Searching films with (10-10) faces for a crystal with a chosen surface energy

Calculations with PET-OMAD-S in UPET 0.3.1, one candidate at a time, are used to find which of 12 films with (10-10) faces has a surface energy of 2.3 J/m², allowing 0.1 J/m². Each candidate's mean nearest-neighbour distance has been calculated before, and those values are collected below.

```
candidate	crystal structure	film	mean nearest-neighbour distance (Å)
LiGaS2(10-10)	P-3m1	12.2 Å	2.438
MgZnSe2(10-10)	P6_3mc	7.2 Å	2.427
LiAuSn2(10-10)	P-3m1	14.9 Å	2.697
Ga2InP3(10-10)	P6_3mc	6.8 Å	2.351
Hf2TiN3(10-10)	P-3m1	10.8 Å	2.099
Pt2Si(10-10)	P-62m	11.2 Å	2.400
TaNb3V2N6(10-10)	P-62m	4.3 Å	2.002
Mg5In(10-10)	P-62m	4.8 Å	3.094
BN(10-10)	wurtzite	11.0 Å	1.509
Zr3HfNb2C3N3(10-10)	P31m	14.3 Å	2.172
MnBe2(10-10)	P6_3/mmc	7.1 Å	2.090
ZnGeN2(10-10)	R-3m	5.2 Å	1.905
```

The choice is guided by a trend seen in earlier results for films with (10-10) faces: those with a larger mean nearest-neighbour distance mostly have a lower surface energy.

The search starts with ZnGeN2(10-10), which gives 1.4 J/m². Since the value is below the target, the search moves to a crystal with a smaller mean nearest-neighbour distance, namely BN(10-10) (1.509 Å), which gives 2.3 J/m². This is within the tolerance of the target value, so this crystal is the answer.